Calculations with PBEsol in the unnamed plane-wave code are used to find the pressure at which InBiS2 (P-6m2) has a volume per atom of 26.70 Å³, to within 0.20 Å³. At settings other than 0, 1.5, 3 and 6 GPa, no runs could be done.

The search begins at 0 GPa, and the result there is 27.86 Å³. Up to this point the value was too high. It is known that pressure lowers the volume per atom, so the search moved to 3 GPa and obtained 25.51 Å³. A linear estimate from the last two runs puts the target at about 1.5 GPa, so the next run is at 1.5 GPa, the nearest setting available. It gives 26.64 Å³. This is within the tolerance, so the search ended after three runs.